I looked for the biaxial strain in the (0001) plane at which the minimum direct gap of BN (P6_3/mmc) comes to 4.49 eV, within 0.01 eV, using LDA in Elk 10.4.9. Structure relaxation was done earlier, with r2SCAN+rVV10. The setup allows runs at -3, -2, -1 and 0 % and at no other settings.

The first setting is 0 %. The result is 4.41 eV. With the first run at the limit of the range giving a value that was too low, every remaining setting lies on one side of it. Next in line was -1 %, which gave 4.49 eV. That is within the tolerance of the target, so the search ends here.